**Which pressure gives Al2Pt (antifluorite) the wanted Fermi velocity**

The target was a Fermi velocity of 9.98 ×10⁵ m/s for Al2Pt (antifluorite), within 0.01 ×10⁵ m/s, reached by varying the pressure. The calculations used PBEsol in the unnamed plane-wave code. Runs were possible only at 0, 1.5, 3 and 4.5 GPa.

The first run, at 0 GPa, gave 9.92 ×10⁵ m/s.

Since the opening run sat at the edge of the available settings and came out too low, only one direction was left to search. 3 GPa followed and returned 9.98 ×10⁵ m/s.

This was within the tolerance, and the search for 9.98 ×10⁵ m/s ended after two runs.